### Reaching a target lattice parameter a in ZnAu2GeS4 (I-42m) by adjusting the pressure

We seek the pressure at which ZnAu2GeS4 (I-42m) has a lattice parameter a of 5.4044 Å, to within 0.0090 Å. The answer comes from PBE calculations run in SIESTA. The accessible settings are limited to 0, 1.5, 3, 4.5 and 6 GPa.

Starting at 6 GPa, the calculation returns 5.2208 Å. So far the value is too low. The relevant fact is that pressure usually shortens the lattice parameters. Accordingly, 3 GPa is tried next. Its result is 5.3058 Å. A linear estimate based on the two most recent runs gives about -0.5 GPa. The nearest setting available is 0 GPa, and the result there is 5.4027 Å. The target of 5.4044 Å is thus met within the tolerance. The search ends after three runs.